Finding a crystal with a target density of states near the Fermi level among films that contain iridium

The aim is to find, among 12 films that contain iridium, a crystal whose density of states near the Fermi level is 1.24 states/eV per atom to within 0.04 states/eV per atom. The density of states near the Fermi level was computed with LDA in VASP 6.6.1, one candidate at a time. The following table lists the mean nearest-neighbour distance of each candidate, taken from earlier calculations.

| candidate | crystal structure | film | mean nearest-neighbour distance (Å) |
|---|---|---|---|
| PtIr(10-10) | R-3m | 6.3 Å | 2.6113 |
| Ba2IrO4(001) | – | 13 Å, Ba at the surface | 2.1890 |
| IrWO4(010) | Cmmm | 9.9 Å | 1.9484 |
| Pd3Ir(10-10) | P-3m1 | 9.4 Å | 2.6434 |
| IrRu(110) | – | 8 Å, Ir at the surface | 2.5674 |
| BaSrIrO4(001) | – | 13 Å, Sr at the surface | 2.1710 |
| Ti2IrRu(110) | – | 9 Å, Ir at the surface | 2.5734 |
| NiIr2Si6(100) | Immm | 5.9 Å | 2.3301 |
| NiIrRu2(110) | – | 8 Å, Ni at the surface | 2.4869 |
| AgIrRu2(110) | – | 8 Å, Ag at the surface | 2.6052 |
| Pt2IrRuSi4(100) | – | 7 Å, Ru at the surface | 2.3310 |
| BaIrPbO4(001) | – | 13 Å, Pb at the surface | 2.1572 |

In earlier results for films that contain iridium, the mean nearest-neighbour distance and the density of states near the Fermi level mostly rise together, so that a larger mean nearest-neighbour distance goes with a higher density of states near the Fermi level. We use this to pick candidates.

A first calculation for PtIr(10-10) gives 1.39 states/eV per atom. Too high a value calls for a smaller mean nearest-neighbour distance. The next candidate is Ti2IrRu(110), at 2.5734 Å, and it gives 0.54 states/eV per atom. Since the result is too low, we moved to a larger mean nearest-neighbour distance and calculated AgIrRu2(110) (2.6052 Å), obtaining 1.22 states/eV per atom. That matches the target of 1.24 states/eV per atom, so this is the crystal sought, found after three runs.